# A target mean nearest-neighbour distance among crystals of space group R-3m that contain boron

The search covers 14 crystals of space group R-3m that contain boron, looking for a mean nearest-neighbour distance of 2.08 Å give or take 0.02 Å. Each candidate is calculated in turn, with PBEsol in VASP 6.6.1. Each candidate's mean atomic mass is known beforehand. The values are as follows.

```
candidate  mean atomic mass (u)
Ta2VB6                     53.1
WB2                        68.5
Mg2HfB6                    32.4
V2MoB6                     29.2
ZrNb2B6                    38.0
Ti2TaB6                    37.9
Hf8BN3O4                   96.5
B4C                        11.1
TaWB2                      96.6
ZrTa2B6                    57.6
MoB3                       32.1
B6Sb                       26.7
Ti2NbB6                    28.2
B                          10.8
```

In earlier results for crystals of space group R-3m that contain boron, the mean nearest-neighbour distance was mostly larger where the mean atomic mass was higher. This rule, limited to crystals of space group R-3m that contain boron, informs the selection.

The first candidate is B, with a mean nearest-neighbour distance of 1.72 Å.

Below the target, so the search moves to a higher mean atomic mass. WB2, with 68.5 u, gives 1.93 Å.

Since the value is too low, Hf8BN3O4 is chosen for its higher mean atomic mass of 96.5 u. Its result is 2.24 Å.

The search has come to an end with no match for 2.08 Å. Judging by the results and the rule behind the search, the mean atomic mass ought to be between 68.5 u and 96.5 u. None of the untried candidates sits in that band. Of those tried, WB2 was nearest, with 1.93 Å.